We determine the share of Te replaced by Se at which the lattice parameter a of NaSc2AgTe4 (P4/mmm) reaches 5.6398 Å within 0.0200 Å, using PET-MAD-S 1.6 calculations in UPET 0.3.1. Calculations are available only at the following settings: 0, 25, 50, 75 and 100 %.

At 25 %, the initial calculation yields 5.9338 Å. This is above the target. A second run at 75 % establishes the direction and gives 5.6909 Å. The target is not yet reached, though the direction is correct. At 100 % the result is 5.6295 Å. This lies within the tolerance, and the search ends.